The question was which of 9 crystals that contain lead had an effective hole mass of 0.43 mₑ, within 0.03 mₑ. The effective hole mass was calculated for one candidate at a time with r2SCAN in VASP 6.6.1. These calculations were based on structures that had earlier been relaxed with LDA.

For each candidate, the minimum direct gap from earlier calculations is collected in the table below.

\begin{tabular}{lrr}
\hline
candidate & structure & minimum direct gap (eV) \\
\hline
ZrSnPb2O6 & R3m & 3.5 \\
SrTiSnPbO6 & I-4 & 3.4 \\
Ti2SnPbO6 & P4/mmm & 1.5 \\
SnPbBi2O6 & R3 & 2.7 \\
ZrSnPb2O6 & P4mm & 3.1 \\
TiPbBi2O6 & R3 & 2.6 \\
BaZr2PbO6 & Cmmm & 3.8 \\
HfTiPb2O6 & P4/m & 2.5 \\
NbAlPb2O6 & Pmm2 & 1.7 \\
\hline
\end{tabular}

Among crystals that contain lead, earlier results had shown that a larger minimum direct gap was mostly accompanied by a larger effective hole mass. I used this to choose the next candidate. Starting with BaZr2PbO6, the effective hole mass was found to be 0.56 mₑ. The value exceeded the target, and SrTiSnPbO6, whose minimum direct gap of 3.4 eV was smaller, was calculated next. It gave 1.28 mₑ. With SrTiSnPbO6, the value moved further from the target, against expectation. This indicated that other factors besides the minimum direct gap played a part, and the search continued. Since the result was too high, the next candidate was chosen with a smaller minimum direct gap. This was NbAlPb2O6 (1.7 eV), which gave 0.48 mₑ. Based on a linear estimate from the last two results, the target corresponded to a minimum direct gap of about 1.6 eV. Next came Ti2SnPbO6, the nearest remaining candidate (1.5 eV), which gave 0.41 mₑ. This was the crystal that had been sought, and the search ended there.